At which biaxial strain in the (100) plane does In4Se3S (Cm) reach a mean nearest-neighbour distance of 2.610 Å, within 0.003 Å? We settle this with PBE+D3(BJ) calculations done in SIESTA. The available settings are -3, -1.5, 0, +1.5 and +3 %, and any answer must come from this list.

The first run, at 0 %, gives 2.636 Å.

Our current value was too high. Physics helps here: stretching a crystal usually moves its atoms apart. That fixes the side of the next setting, -1.5 %, and the run there gave 2.622 Å.

Taking a straight line through the last two runs, we expect the target near -2.8 %. The run at -3 %, the nearest setting available, gives 2.610 Å.

This result is inside the tolerance, so the search is complete.

Here is the full list of runs described in this section, in the order in which they were carried out.

| strain (%) | mean nearest-neighbour distance (Å) |
|---|---|
| 0 | 2.636 |
| -1.5 | 2.622 |
| -3 | 2.610 |